### Finding the pressure that sets the density of Cu (fcc)

The question is at which pressure the density of Cu (fcc) reaches 8.95 g/cm³, within 0.01 g/cm³. Calculations with PW91 in VASP 6.6.1 answer it. Runs are available only at 0, 1.5, 3 and 4.5 GPa.

The search starts at 0 GPa. The result is 8.77 g/cm³.

So far the result is too low. Because pressure raises the density, the search moved to 3 GPa. That run gave 8.95 g/cm³. This value lies close enough to the target of 8.95 g/cm³. The search is complete.